For Ga2TeSe (P3m1), at which number of layers does the minimum direct gap come to 0.994 eV within 0.050 eV? This is settled by HSE06@PBE calculations in GPAW. Before these calculations, all structures were relaxed with PBE+D3(BJ). Worth bearing in mind that runs are limited to 1, 2, 3 and 4 layers.

A first calculation at 2 layers comes out at 1.625 eV. Too high so far. A second run at 1 layer is needed to see which way to move. Result: 1.921 eV.

That step made things worse, and the next run goes the other way, to 3 layers. Result: 1.223 eV. The value moved towards the target without reaching it, so we go further, to 4 layers, and get 0.972 eV. That is near enough to 0.994 eV. Search finished after four runs.